For ZnCuAs (half-Heusler), the volume per atom depends on biaxial strain in the (001) plane. The aim is a value of 16.379 Å³, within 0.010 Å³. The calculations are done with PBEsol in VASP. The settings at which a calculation may be performed are restricted to -2, -1, 0, +1 and +2 %.

The first run is at -1 %. It gives 16.319 Å³. So far the result was too low. It is known that stretching a crystal usually gives it more volume. That pointed to +1 % as the next setting. The run gave 16.415 Å³. A straight line through the last two runs reaches the target at about +0.3 %. The nearest available setting is 0 %. It gives 16.380 Å³. The target is 16.379 Å³, and this is within the tolerance. We stop here.

Below is a summary of all runs. They follow the order in which they were carried out.

| strain (%) | volume per atom (Å³) |
|---|---|
| -1 | 16.319 |
| 1 | 16.415 |
| 0 | 16.380 |